Which of these 12 crystals that contain selenium has a density of 3.93 g/cm³, within 0.20 g/cm³? We calculate the density one candidate at a time with PBE in VASP.

Below is the mean atomic mass for every candidate, known before the search starts.

| candidate | structure | mean atomic mass (u) |
|---|---|---|
| TiPdSe4 | P6/mmm | 78.36 |
| BeSe2 | Cmmm | 55.65 |
| Ga2GeSe2 | I4/mmm | 74.00 |
| Mg4Se | Ccce | 35.24 |
| Mg5Se2 | C2/c | 39.92 |
| Zn2CdSe3 | P1 | 80.01 |
| Be3Te2Se | F222 | 60.20 |
| Hg2Se | antifluorite | 160.05 |
| SnPb5Se6 | P4/mmm | 135.71 |
| K6SiSe | Fm-3m | 42.71 |
| Zr3SnSe | P4mm | 94.27 |
| HfNbSe4 | F-43m | 97.88 |

We lean on earlier results for crystals that contain selenium, in which a higher mean atomic mass mostly goes together with a higher density. The first candidate is Mg4Se, and it gives 2.45 g/cm³. To bring the value up to the target, we chose a crystal with a higher mean atomic mass, namely BeSe2 at 55.65 u. The result is 3.48 g/cm³. A straight line through the last two results puts the target at a mean atomic mass of about 64.57 u. Of the candidates left, Be3Te2Se comes closest, with 60.20 u, and it gives 4.37 g/cm³. After three runs, we have not found the crystal we were looking for. The results and the search rule point to a mean atomic mass between 55.65 u and 60.20 u, aiming at 3.93 g/cm³, yet no candidate left to try has a value there. Of everything computed, Be3Te2Se came closest with 4.37 g/cm³.